For AlB5P6 (Amm2), the pressure is changed until the mean nearest-neighbour distance comes to 1.866 Å, within 0.001 Å. Method: PBE+D3(BJ). Program: GPAW. Runs are available only at 0, 1.5, 3 and 6 GPa.

Run 1 at 0 GPa gives 1.884 Å.
So far the value is too high. The search moves to 3 GPa because pressure usually brings the atoms closer together. Result: 1.873 Å.
A linear estimate from the last two runs puts the target at about 4.9 GPa. The next run is at 6 GPa, the nearest setting. Result: 1.865 Å.
This is within the tolerance. The search ends.